In this example we wanted to know at which share of N replaced by C the volume per atom of ZrN (rock salt) reached 12.283 Å³, within 0.050 Å³. We answered this with PBEsol calculations in VASP 6.6.1. We could only run calculations at 0, 25, 50, 75 and 100 %, so we limited the search to these settings.

Our first run was at 100 %. It gave 12.740 Å³. We had started at one end of the range, and the result there was already too high. Because no setting lay further out on that side, the search could only continue in the other direction. The next run used 75 % and returned 12.513 Å³.

A linear estimate from the last two runs put the target near 50 %. We used 50 %, the closest setting we could take, and obtained 12.275 Å³. That was close enough, and the search ended here.

Here are all of the runs from this walkthrough, listed in the order they were made.

```
share replaced (%)  volume per atom (Å³)
100                               12.740
75                                12.513
50                                12.275
```